## Tuning the in-plane stress of Mo4Te3SeS4 (Cm) through the biaxial strain in the (100) plane

To find the biaxial strain in the (100) plane that gives Mo4Te3SeS4 (Cm) an in-plane stress of -2.9 GPa (within 0.3 GPa), I ran SevenNet 0.13.0 with SevenNet-l3i5+D3(BJ) at several settings. We can only run it at -1.6, -0.8, +0.8 and +1.6 %.

The first run, at -0.8 %, gave -1.5 GPa. The value so far is too high. We know that more stretching needs more tensile stress. So I tried -1.6 % next. It gives -3.0 GPa. This lies within the tolerance of the target. The search took two runs. Between the runs, an interpolation puts exactly -2.9 GPa near -1.547 %.